Selecting antimony-doped crystals that contain germanium by substitution energy

The target is a substitution energy of 1.46 eV, within 0.20 eV, among 13 antimony-doped crystals that contain germanium. Each candidate is calculated in turn with PBEsol, using VASP.

Below, the distance to the site's neighbours of each candidate is given as found in earlier calculations.

```
candidate   crystal structure                                                                defect  mean distance to neighbours (Å)
Ni4Si3Ge                   R3                                            Sb-doped, cell of 32 atoms                            2.560
Be2SiGeP4                 I-4                                            Sb-doped, cell of 32 atoms                            2.432
Zr3Ge3N8                   R3                                            Sb-doped, cell of 28 atoms                            2.112
Si7Ge                    R-3m  Sb-doped, +0.8% biaxial strain in the (0001) plane, cell of 32 atoms                            2.708
Mg2SiGeN4                P2_1                                            Sb-doped, cell of 32 atoms                            2.075
Si4GeC3                  Amm2                                            Sb-doped, cell of 32 atoms                            2.413
Ge2SiN4                  Imma                                            Sb-doped, cell of 28 atoms                            2.077
Si5GeSnC5                P3m1                                            Sb-doped, cell of 36 atoms                            2.178
SiGe5N8                   I-4                                            Sb-doped, cell of 28 atoms                            2.081
TiPdGe                  P-62m                                            Sb-doped, cell of 27 atoms                            2.674
Si6Ge                      Cm                                            Sb-doped, cell of 28 atoms                            2.579
MgTiAu2Ge2                R3m                                            Sb-doped, cell of 24 atoms                            2.962
Ti2SiGe                  P2/m   Sb-doped, +1.5% biaxial strain in the (001) plane, cell of 24 atoms                            2.888
```

Within antimony-doped crystals that contain germanium, earlier results link a larger distance to the site's neighbours to a lower substitution energy in most cases, which guides the choice of candidates. Starting with Sb-doped Mg2SiGeN4 gives 5.96 eV. With the result too high, Sb-doped Ti2SiGe is chosen for its larger distance to the site's neighbours of 2.888 Å. It returns 0.61 eV. On a straight line through the previous two results, the target falls at a distance to the site's neighbours of about 2.759 Å. Next is Sb-doped Si7Ge (2.708 Å), giving 0.13 eV. The rule of thumb fails for Sb-doped Si7Ge, whose result moved away from the target. The search continues with this in mind, as distance to the site's neighbours is not all that matters. With the result too low, Sb-doped Be2SiGeP4 is chosen for its smaller distance to the site's neighbours of 2.432 Å. It returns 1.39 eV. This is the crystal the search was looking for, found after four runs.